**A worked search: matching a target effective hole mass among crystals of four elements**

We want to find, among 8 crystals of four elements, a crystal with an effective hole mass of 0.59 mₑ, allowing 0.04 mₑ either way. The effective hole mass is calculated for one candidate after another with r2SCAN in VASP 6.6.1.

From earlier calculations, we already know the minimum direct gap of each candidate. They are listed here.

| candidate | structure | minimum direct gap (eV) |
|---|---|---|
| LiGaSiO4 | C2/m | 4.4 |
| Cd4Sb6ICl | C2 | 1.4 |
| MgSc4ZnO8 | F-43m | 4.2 |
| BaZrAl2O6 | R32 | 3.5 |
| Ge2Bi2Te4S | Cm | 0.7 |
| ScGa2In3N6 | C2/m | 2.0 |
| LuAlGa2S6 | R3 | 1.6 |
| Na2CaSiO4 | I-42m | 5.2 |

A useful pattern from earlier results: among crystals of four elements, a larger minimum direct gap mostly comes with a larger effective hole mass. We will use this as a guide.

Starting with LuAlGa2S6, we get an effective hole mass of 0.95 mₑ. Too high. The next candidate should have a smaller minimum direct gap, so we take Cd4Sb6ICl, at 1.4 eV, and get 0.57 mₑ. This crystal matches the target closely enough, and the search is complete.